A target band gap among crystals of space group P4/m

Here we search among 14 crystals of space group P4/m for one with a band gap of 0.94 eV, within 0.20 eV. Each candidate is calculated in turn with HSE06@PBE in GPAW 26.7.0. The crystal structures had been relaxed with PBEsol before these calculations.

The mean atomic mass needs no new calculation. The values for all candidates are these:

| candidate | mean atomic mass (u) |
|---|---|
| Cs2BaSnI6 | 128 |
| Li2HfWO6 | 47 |
| Cs2SnPbCl6 | 80 |
| Sr2HfSnO6 | 57 |
| Cs2GeSnI6 | 122 |
| Li2TaNbO6 | 38 |
| Cs2ZnSnI6 | 121 |
| Rb2SnPbCl6 | 71 |
| Sr4ZrHf3O12 | 58 |
| Li2NbSbO6 | 32 |
| TaNbAg2O6 | 59 |
| Cs4IClF2 | 91 |
| Sr4Ta2AlGaO12 | 50 |
| Li2WSnO6 | 41 |

Among crystals of space group P4/m, a higher mean atomic mass has mostly gone together with a smaller band gap in earlier results. This helps us decide which candidate to try. For the first candidate, Li2HfWO6, the calculation gives 3.88 eV. The value is too high. Cs2ZnSnI6 has a higher mean atomic mass, namely 121 u, so it comes next, giving 0.94 eV. So this is the crystal in question, and no further candidates need to be checked.